**Screening films with (010) faces for a chosen value of the net spin moment per atom**

This section seeks, among 11 films with (010) faces, one whose net spin moment per atom is 1.68 μB within 0.06 μB. Each candidate is calculated in turn with PBEsol in the unnamed code.

Listed in the following table is the density of states near the Fermi level of each candidate, as obtained in earlier calculations.

```
candidate	crystal structure	film	DOS within 0.2 eV of the Fermi level (states/eV per atom)
FeCoNi(010)	–	9 Å, Fe at the surface	1.2
Ti2CrN3(010)	Immm	8.3 Å	0.4
NbVO4(010)	P2_1/c	9.4 Å	0.4
Mn2CoNiP2(010)	P2_1/m	3.4 Å	0.7
Mn2Fe3(010)	Fmmm	7.8 Å	1.4
Mn3As2(010)	C2/m	6.9 Å	0.8
CrCo2Pd3O6(010)	C2/m	12.8 Å	0.5
TaVO4(010)	Cmmm	6.7 Å	0.5
NbNiO4(010)	P2/c	10.9 Å	0.4
Ba3IrSO5(010)	–	12 Å, S at the surface	0.4
MnCoP(010)	Pnma	3.4 Å	0.9
```

Within films with (010) faces, earlier results show that the net spin moment per atom is mostly larger where the density of states near the Fermi level is higher. This tendency guides the selection.

1. For Ti2CrN3(010), the first candidate, the net spin moment per atom comes out as 0.37 μB.
2. Too low a result points to a higher density of states near the Fermi level, and FeCoNi(010), at 1.2 states/eV per atom, is calculated next, yielding 1.67 μB.

With this result inside the tolerance, the search among crystals ends after two runs.